The search looked for a band gap of 0.53 eV, within 0.07 eV, among 8 crystals that contain indium. Each candidate was calculated in turn in VASP 6.6.1 at the HSE06 level.

Below, each candidate is listed with its formation energy, taken from earlier calculations.

```
candidate         formation energy (eV/atom)
GaIn6P7 (R3)                           -0.34
In2Cu2Te3S (C2)                        -0.46
Ga3In2As5 (Imm2)                       -0.41
GaInCdTe4 (I-4)                        -0.50
ZnIn2SeS3 (Cm)                         -0.74
GaIn6Sb7 (R3)                          -0.23
InAsF6 (R-3)                           -2.18
ZnInAgTe3 (Cm)                         -0.47
```

For crystals that contain indium, earlier results indicated that the band gap was mostly smaller where the formation energy was higher. This rule guided the search.

The first candidate was ZnIn2SeS3, whose band gap came out as 2.26 eV.

Since the value exceeded the target, the next candidate was GaIn6Sb7, with a higher formation energy of -0.23 eV/atom. Its result was 0.34 eV.

A straight line through the last two results put the target at a formation energy of about -0.28 eV/atom. Of the remaining candidates, GaIn6P7 came nearest, at -0.34 eV/atom, and it gave 1.56 eV.

The search stopped at this point. Its guiding rule, applied to the results obtained so far, pointed to a formation energy between -0.34 eV/atom and -0.23 eV/atom. No untried candidate had a formation energy in that interval. The nearest value found was 0.34 eV, for GaIn6Sb7.